### Volume per atom of LaC2 (I4/mmm) as a function of strain along [110] under uniaxial stress

Question: at which strain along [110] under uniaxial stress does the volume per atom of LaC2 (I4/mmm) reach 17.15 Å³, within 0.02 Å³? The answer is obtained from MACE-MPA-0 calculations in MACE 0.3.16. Calculations are available only at -1, 0, +1 and +2 %.

At −1 %, the calculation yields 17.06 Å³.

It is known that stretching a crystal usually gives it more volume. As the value so far is too low, the search continued with 0 %. The result was 17.16 Å³.

The value of 17.16 Å³ at 0 % lies within the tolerance, and the search ends after two runs.